We search 15 crystals of space group P4/mmm for a Debye temperature of 366.55 K, allowing 20.00 K. The Debye temperature of each candidate is computed separately with PBEsol in the unnamed code. For each candidate, the mean nearest-neighbour distance is known from earlier calculations and is shown below.

```
candidate   mean nearest-neighbour distance (Å)
Ti2Pb2O5                                 2.1246
Ba2HfTiO6                                2.1652
Al5CuRuW                                 2.6152
Ti2GaMo                                  2.7013
TaNbP2                                   2.5064
Hf2TaNbC4                                2.2427
Ta2WMo3                                  2.7425
AuPdSn4                                  2.8183
ZrTiN2                                   2.1969
Cs2AuPBr6                                2.8079
Th2SiGeTe2                               3.0462
Ba2TiNbO6                                2.1656
Ti5Ni3                                   2.5793
Al4GaCo5                                 2.4455
Zr2TiNbN4                                2.2181
```

The choice is guided by earlier results for crystals of space group P4/mmm: where the mean nearest-neighbour distance is larger, the Debye temperature is mostly lower.

First, Cs2AuPBr6: the result is 171.34 K. Since the value is below the target, we turn to Al4GaCo5, with a smaller mean nearest-neighbour distance of 2.4455 Å. It returns 599.11 K. From the last two results, a linear estimate points to a mean nearest-neighbour distance of roughly 2.6425 Å. Among those left, Al5CuRuW is closest with 2.6152 Å. It returns 513.62 K. This is too high, so the next candidate has a larger mean nearest-neighbour distance: Ta2WMo3, with 2.7425 Å. It gives 372.70 K. With this, the crystal that was looked for is found.